For NbN (NiAs type) we set out to find the shear strain between [0001] and [1-100] at which its mean nearest-neighbour distance reaches 2.1892 Å, within 0.0020 Å, by calculation with optB88-vdW in CP2K. Only the settings 0, +1.12, +2.25 and +3.38 % were available for runs, and no values between them have been computed.

At 0 %, the first calculation returned 2.2189 Å. After the first run, made at an extreme of the range, came out too high, the direction of the search was fixed, and the following run at +1.12 % produced 2.2084 Å. Following a straight line through the previous two results, we expected to meet the target at about +3.2 %. The closest available setting, +3.38 %, gave 2.1878 Å. This lies within the tolerance, so the search ended here after three runs.